We determine the number of layers at which the band gap of SnS2 (CdI2 type) reaches 1.487 eV to within 0.009 eV, using PBEsol calculations in FLEUR. The crystal structures had previously been relaxed with PBE+D3(BJ). The search is restricted to the discrete settings 1, 2, 3 and 4 layers.

The search begins at 3 layers, where the value is 1.389 eV. The value is too low. Since one run alone does not show which way to proceed, a further run is made at 4 layers, which yields 1.313 eV. The last step moved in the wrong direction, so the next run is at 2 layers, on the other side. It gives 1.433 eV. The last step went the right way but stopped short of the target, so 1 layer is tried next, returning 1.492 eV. As this matches 1.487 eV within the tolerance, the procedure is complete after four runs.